The question is at what biaxial strain in the (0001) plane the in-plane stress of BAs (P6_3/mmc) reaches -17.1 GPa, to within 1.0 GPa. It is answered by calculations with r2SCAN+rVV10 in VASP. Only -3, -1.5, +1.5 and +3 % are on offer as run settings.

First run at +3 %: 11.7 GPa. Because more stretching needs more tensile stress, and the current value is too high, +1.5 % is the setting to try next. It gives 6.4 GPa.

The last step went the right way but not far enough, so the next run is at -3 %, further on. It gives -16.4 GPa. That is within the tolerance of the target, so the search stops here after three runs.